# A search among crystals that contain arsenic for a given maximum zone-centre phonon frequency without LO shift

The aim of this search is to find which of 11 crystals that contain arsenic has a maximum zone-centre phonon frequency without LO shift of 268.1 cm⁻¹, within 20.0 cm⁻¹. The maximum zone-centre phonon frequency without LO shift is calculated for one candidate at a time with SevenNet-l3i5 in SevenNet 0.13.0. The known values of mean atomic mass for the candidates are collected in the table below.

\begin{tabular}{lr}
\hline
candidate & mean atomic mass (u) \\
\hline
Li2NbAsO6 (R3) & 27.8 \\
BaCaAs (I4/mmm) & 84.1 \\
Cd3AsP (P-6m2) & 88.6 \\
Ga2In3Sb3As2 (Cm) & 99.9 \\
BiAsSe4 (I4\_1/a) & 100.0 \\
Ni5GeAs (P4/mmm) & 63.0 \\
GaAs3N4 (P3m1) & 43.8 \\
AlGa3Sb2As2 (P-4m2) & 78.7 \\
AlBSbAs (P3m1) & 58.6 \\
Al4AsP3 (Amm2) & 34.5 \\
AlAsO4 (P3\_221) & 27.7 \\
\hline
\end{tabular}

Earlier results for crystals that contain arsenic show that those with a higher mean atomic mass mostly have a lower maximum zone-centre phonon frequency without LO shift, and this guides the choice of candidates.

The search started from AlAsO4, for which the calculated maximum zone-centre phonon frequency without LO shift is 958.9 cm⁻¹.

Because the result is too high, a candidate with a higher mean atomic mass followed, namely BiAsSe4 with 100.0 u. The calculated value is 204.6 cm⁻¹.

The last two results, taken on a straight line, point to a mean atomic mass of approximately 93.9 u. This is best matched among the remaining crystals by Cd3AsP, with 88.6 u. The result was 268.3 cm⁻¹.

This crystal meets the requirement, and the search is accordingly closed.